Finding the biaxial strain in the (111) plane that gives GaAs (zinc blende) a chosen in-plane stress

For GaAs (zinc blende) we are looking for the biaxial strain in the (111) plane that gives an in-plane stress of -2.1 GPa, with a tolerance of 0.4 GPa. The calculations use PBE in VASP 6.6.1. The settings we can run are -3, -1.5, +1.5 and +3 %, and those are the only ones available to us.

A first run at -3 % gives -5.0 GPa. The value so far is too low. We know that more stretching needs more tensile stress, so the next setting should be on the side this points to. That is -1.5 %, and it gives -2.3 GPa. That is within the tolerance of the target, so the search ends here.